## Identification of a crystal with a specified band gap among crystals of space group F-43m

The objective was a band gap of 2.1 eV, within 0.3 eV, from one of 15 crystals of space group F-43m. Candidates were calculated one after another in GPAW with GLLB-SC. The structures were not relaxed in these runs. They had been relaxed earlier with PBE.

The mean atomic mass of each candidate was already known and is listed below.

```
candidate,mean atomic mass (u)
KSrTiBiO6,48
ZrSiO4,31
Zn2SeS,60
ZnSO4,27
SiGe5N8,36
CsRbPtCl6,70
Y4MgZnSe8,77
TlClO4,51
Cd2SeS,84
MoTeBr,101
KSrHfBiO6,61
KClO4,23
HfGe5N8,47
CsClO4,39
HfSiO4,45
```

Earlier results for crystals of space group F-43m showed that those with a higher mean atomic mass mostly had a smaller band gap. This trend was used to choose the next candidate.

A first calculation for KSrHfBiO6 returned 3.0 eV. The value was above the target. CsRbPtCl6 followed, with a higher mean atomic mass of 70 u, and yielded 3.5 eV. The rule of thumb failed for CsRbPtCl6, whose result moved further from the target. The mean atomic mass was clearly not the only influence, and the search proceeded. To bring the value down, a higher mean atomic mass was needed. Y4MgZnSe8, at 77 u, was calculated and returned 1.8 eV. The requirement was met, and no further crystals were examined.